Selecting from crystals that contain oxygen by effective electron mass

This brief records a search among 12 crystals that contain oxygen for an effective electron mass of 0.27 mₑ (tolerance 0.02 mₑ). Each candidate is calculated in turn with SIESTA 5.4.2 at the BLYP level. All calculations start from geometries previously relaxed with r2SCAN.

For each candidate, the band gap has already been calculated. These values are as follows.

```json
[
  {"candidate": "PbZrO3", "structure": "cubic perovskite", "band gap (eV)": 2.4},
  {"candidate": "ScGe3H3O6", "structure": "R3m", "band gap (eV)": 2.0},
  {"candidate": "HfSi2GeO8", "structure": "P3m1", "band gap (eV)": 4.1},
  {"candidate": "SnSiO4", "structure": "P-3m1", "band gap (eV)": 1.6},
  {"candidate": "Ca2PbO4", "structure": "Pbam", "band gap (eV)": 1.6},
  {"candidate": "HfSi2SnO8", "structure": "Imm2", "band gap (eV)": 2.9},
  {"candidate": "Ba2Bi2O5", "structure": "P2_1/c", "band gap (eV)": 2.0},
  {"candidate": "SiGeO4", "structure": "P-3m1", "band gap (eV)": 3.7},
  {"candidate": "Ba3TiSn2O9", "structure": "P4/mmm", "band gap (eV)": 1.2},
  {"candidate": "BaHfSi3O9", "structure": "P-6c2", "band gap (eV)": 4.9},
  {"candidate": "Mg2Zn3O5", "structure": "Imm2", "band gap (eV)": 1.9},
  {"candidate": "Ca2GeO4", "structure": "Pbam", "band gap (eV)": 2.9}
]
```

Previous calculations on crystals that contain oxygen show that a larger effective electron mass is mostly found together with a larger band gap. The next candidate is chosen with this in mind.

HfSi2SnO8 is calculated first. Its effective electron mass is 0.35 mₑ. The value lies above the target. Moving to a smaller band gap, the next choice is PbZrO3 (band gap: 2.4 eV), with the result 0.28 mₑ. This is the crystal that was sought, and the search ends here.